Here the task is to find the share of B replaced by Al that brings the volume per atom of BN (P-6m2) to 11.915 Å³, with a tolerance of 0.200 Å³. The runs are done with rVV10 in VASP. Runs are possible at 0, 25, 50, 75 and 100 %, and at no other settings.

Starting at 25 %, I find 10.604 Å³. The result lies below the target, and a second run is needed to find the direction. At 0 % it comes out at 9.017 Å³. Drawing a straight line through the last two results, I expect the target near 46 %. I take the closest available setting, 50 %, and get 11.802 Å³. The result lies within the tolerance of the target, so I am done after three runs.